The share of Bi replaced by Se at which the lattice parameter a of GaBi (zinc blende) reaches 6.3334 Å within 0.0020 Å is sought. It is determined by PET-MAD-S 1.6 calculations with UPET 0.3.1. Only 0, 6.25, 12.5 and 25 % are supported as settings for new runs.

Starting at 0 %, the result is 6.3556 Å.

A result above the target was obtained at the very first setting, which lay at one end of the range. Only one direction was therefore left open, and 12.5 % was run next, giving 6.3340 Å.

This is within the tolerance, and the search ends.